### Protocol: the strain along [0001] under uniaxial stress needed for a target volume per atom of Co6Cu5Ru3 (P3m1)

The question is at which strain along [0001] under uniaxial stress the volume per atom of Co6Cu5Ru3 (P3m1) reaches 12.040 Å³, within 0.007 Å³. I answer it with PET-OMat-S calculations in UPET 0.3.1. The set of settings I can compute is fixed to -1, -0.5, 0, +0.5 and +1 %, and no other setting can be checked.

My first calculation is at 0 %, with a result of 11.978 Å³.

The last run left the value too low. Given that stretching a crystal usually gives it more volume, the next setting should be +1 %. With it I get 12.045 Å³.

This is within the tolerance, so I stop here.

Interpolating between the runs, I would expect exactly 12.040 Å³ at about +0.925 %.